To pin down the pressure at which RbIn6Ag4 (P-6m2) had a lattice parameter c of 4.493 Å, within 0.010 Å, a series of PBEsol runs was made in VASP. Only a fixed set of settings was available for the simulations: 0, 2, 4 and 8 GPa.

Starting at 0 GPa, the calculation returned 4.525 Å. The value so far was too high. Since pressure usually shortens the lattice parameters, the next run used 4 GPa, which gave 4.432 Å.

A linear estimate from the last two runs put the target near 1.4 GPa, so the run was made at 2 GPa, the closest setting available. It gave 4.475 Å. Neither of the two neighbouring settings, 0 GPa and 2 GPa, gave a result within the tolerance, even though 4.493 Å lay between their values. The best of them was 2 GPa, with 4.475 Å. A straight line between the two results met the target at roughly 1.3 GPa.

The following table gathers the runs described so far, from first to last.

| pressure (GPa) | c (Å) |
|---|---|
| 0 | 4.525 |
| 4 | 4.432 |
| 2 | 4.475 |